An effective electron mass of 0.079 mₑ, to within 0.005 mₑ, is sought among 8 crystals of four elements. One candidate at a time is calculated with HSEsol in the unnamed plane-wave code. The band gap of each candidate is known from earlier calculations and is listed in the following table.

| candidate | structure | band gap (eV) |
|---|---|---|
| ZnGaCuS3 | Cm | 1.82 |
| LiAl2AgS4 | I-4 | 3.90 |
| Ga2Cu2Se3S | C2 | 1.59 |
| Ga2Cu2SeS3 | C2 | 1.99 |
| LiAl2AgSe4 | I-4 | 3.13 |
| LiAl2AgTe4 | I-4 | 2.76 |
| GaCuSeS | Cc | 1.78 |
| MgZnGe2As4 | I-4 | 1.21 |

For crystals of four elements, a larger effective electron mass has mostly been found together with a larger band gap in earlier results, and candidates are chosen on this basis.

A first calculation is made for LiAl2AgS4, giving 0.327 mₑ. The value exceeds the target. Next, MgZnGe2As4 is chosen for its smaller band gap (1.21 eV), and 0.080 mₑ is obtained. This is the crystal that was sought, and the search ends after two runs.